Which of 11 crystals that contain barium has a band gap of 0.975 eV, within 0.100 eV? Calculations in FLEUR with PBEsol answer this, one candidate after another. The structures used here were not relaxed with the same method. Their relaxation had been done with r2SCAN.

We know the mean atomic mass of each candidate in advance. The table shows these values.

```
candidate          structure  mean atomic mass (u)
BaLiF3      cubic perovskite                  40.3
BaZrN2                  R-3m                  64.1
BaSrO2                P4/mmm                  64.2
BaNiIr2                  R3m                 145.1
BaSrZrTiO6             F-43m                  46.0
BaAuSi2Ge               I4mm                  92.6
Ba2HfPbO6             P4/mmm                  75.6
BaTi2PbS6             P4/mmm                  63.3
BaWO3       cubic perovskite                  73.8
BaHfAl2O6             P4/mmm                  46.6
Ba2ZrO4               I4/mmm                  61.4
```

Earlier results for crystals that contain barium help here. In them, mean atomic mass and band gap mostly move in opposite directions. The choice of candidate follows from this.

1. We start with Ba2ZrO4. The calculation gives 3.033 eV.
2. The value lies above the target. So the next candidate should have a higher mean atomic mass. We take BaAuSi2Ge, whose mean atomic mass is 92.6 u. The result is 0.000 eV.
3. The last two results define a straight line. That line reaches the target at a mean atomic mass of about 82.6 u. Of the candidates left, Ba2HfPbO6 is nearest (75.6 u). It yields 1.491 eV.

The closest result of the search was 1.491 eV, found for Ba2HfPbO6. By the guiding rule and the values obtained, the wanted mean atomic mass lies between 75.6 u and 92.6 u. None of the untried candidates reaches that range. The search ends at this point.